We have 8 crystals of space group P-6m2 that contain tin. We want one with a density of states near the Fermi level of 0.368 states/eV per atom, give or take 0.010 states/eV per atom. Each candidate is calculated in turn, using PBEsol in SIESTA. A note on structures. These were relaxed with PBE before the calculations here. The table below lists the mean atomic mass of each candidate. These values are already known.

| candidate | mean atomic mass (u) |
|---|---|
| BaNa2SnO4 | 45.75 |
| La2Au2SnAs | 144.23 |
| GaAg2Sn | 101.04 |
| Na2SnPbO4 | 54.49 |
| In2CuSnO6 | 50.79 |
| Na2GeSnO4 | 37.66 |
| InAg2Sn | 112.32 |
| In2CdSnO6 | 55.68 |

For crystals of space group P-6m2 that contain tin, past results show a trend. When the mean atomic mass is higher, the density of states near the Fermi level is mostly higher as well. We let this guide the search.

We begin with In2CuSnO6. Its calculated density of states near the Fermi level is 0.199 states/eV per atom.

With the result below the target, the search moved to In2CdSnO6, whose mean atomic mass is higher at 55.68 u, and obtained 0.098 states/eV per atom.

Against expectation, In2CdSnO6 moved us away from the target. The mean atomic mass does not settle everything. We continue the search. To bring the value up, the next candidate has a higher mean atomic mass: GaAg2Sn (101.04 u). The result is 0.371 states/eV per atom.

That is our crystal. In total we made three runs.